Tuning the density of ZnCd2C3N6 (C2/m) by biaxial strain in the (010) plane

Problem: for ZnCd2C3N6 (C2/m), which biaxial strain in the (010) plane brings the density to 4.70 g/cm³ within 0.01 g/cm³? Each trial is an r2SCAN+D3(BJ)-ATM calculation in the unnamed plane-wave code. Only the settings -1, 0, +1 and +2 % can be used for runs.

At +1 %, the first run gives 4.62 g/cm³. With the value too low and given that stretching a crystal usually lowers its density, the search moves to −1 %. Result: 4.70 g/cm³. This is within the tolerance, and the search stops here, after two runs.